**Biaxial strain in the (0001) plane as a means of setting the volume per atom of Ga2InN3 (P3m1)**

For Ga2InN3 (P3m1), the biaxial strain in the (0001) plane is sought that yields a volume per atom of 12.506 Å³, with a tolerance of 0.040 Å³. Answers are obtained from PBEsol calculations carried out with Quantum ESPRESSO 7.5. The set of settings at which runs were possible comprises -2, -1, 0, +1 and +2 % and no others.

An initial calculation at +2 % yields 13.041 Å³. The current value is too high. As stretching a crystal usually gives it more volume, the appropriate next setting is 0 %, for which the calculation returned 12.677 Å³. From a linear estimate through the last two points, the target is expected near −0.9 %. We therefore run at −1 %, the closest available setting, and obtain 12.492 Å³. This value lies within the tolerance, and the search therefore ends after three runs.